Among 9 films with (11-20) faces, we seek one whose surface energy is 1.060 J/m² within 0.070 J/m², calculating candidates one by one with MACE-MPA-0 in MACE 0.3.16.

The mean nearest-neighbour distance of every candidate is already known from previous calculations. The values are as follows.

| candidate | crystal structure | film | mean nearest-neighbour distance (Å) |
|---|---|---|---|
| NbVN2(11-20) | P3m1 | 6.1 Å | 1.88 |
| CdSnTe2(11-20) | R-3m | 4.5 Å | 2.89 |
| NbMoN2(11-20) | P6_3/mmc | 7.3 Å | 2.09 |
| Al2NiAg(11-20) | R3m | 8.6 Å | 2.51 |
| CoPd(11-20) | WC type | 7.9 Å | 2.45 |
| Rb4PdPtC4(11-20) | P-3m1 | 10.7 Å | 2.10 |
| Si3Ge2SnC2(11-20) | P3m1 | 9.0 Å | 2.10 |
| TiMoN2(11-20) | P-6m2 | 4.3 Å | 2.00 |
| PtTeSe(11-20) | P3m1 | 7.8 Å | 2.53 |

Earlier results for films with (11-20) faces show that those with a larger mean nearest-neighbour distance mostly have a lower surface energy, and this guides the choice of candidate.

The first candidate is CoPd(11-20), whose surface energy comes out at 1.594 J/m². Being too high, the result points towards a larger mean nearest-neighbour distance. The choice falls on PtTeSe(11-20) (2.53 Å), which gives 0.737 J/m². Of the candidates not yet calculated, Al2NiAg(11-20), with a mean nearest-neighbour distance of 2.51 Å, lies nearest to the linear estimate of 2.50 Å. It gives 1.062 J/m². The target of 1.060 J/m² is matched to within the tolerance, and the search among the crystals stops here.